### Selecting among crystals of three elements by formation energy

We seek, among 9 crystals of three elements, a crystal whose formation energy equals -2.84 eV/atom to within 0.07 eV/atom, calculating the formation energy of each candidate in turn with SevenNet using SevenNet-l3i5+D3(BJ). Earlier calculations provide the mean nearest-neighbour distance for every candidate, as summarised below.

| candidate | mean nearest-neighbour distance (Å) |
|---|---|
| BiSbTe3 (R3m) | 3.06 |
| TiSiO4 (P2) | 1.68 |
| MgCdSe2 (I-42d) | 2.59 |
| Ga6TeSe5 (Cm) | 2.48 |
| TaCuO3 (R-3c) | 1.98 |
| Al2GaSb3 (Imm2) | 2.64 |
| Al4GaP5 (I-4) | 2.35 |
| MgZn3O4 (Pm) | 1.98 |
| SrHfSe3 (P4mm) | 2.69 |

The choice of candidates was guided by earlier results for crystals of three elements, in which a larger mean nearest-neighbour distance is mostly accompanied by a higher formation energy.

Beginning with TaCuO3, one obtains a formation energy of -2.00 eV/atom. The value lies above the target, which points to a candidate whose mean nearest-neighbour distance is smaller. For TiSiO4, with 1.68 Å, the result is -2.87 eV/atom. The crystal thus satisfies the requirement, and the search concluded after two runs.